# Which biaxial strain in the (001) plane brings Zn2TeS (P-4m2) to the wanted minimum direct gap?

At which biaxial strain in the (001) plane does the minimum direct gap of Zn2TeS (P-4m2) come to 0.85 eV, within 0.01 eV? We run PBEsol calculations in FLEUR to find out. We restrict the search to -1.5, 0, +1.5 and +3 %, since the setup allows runs at these settings only.

Our first run uses 0 % and returns 0.88 eV. Since the value is too high and one point gives no direction, we make a second run at +3 %. It yields 0.94 eV. By a linear estimate, the target lies at about -1.5 %. The run at -1.5 %, the nearest available setting, gives 0.85 eV. The result matches 0.85 eV within the tolerance, and the search stops after three runs.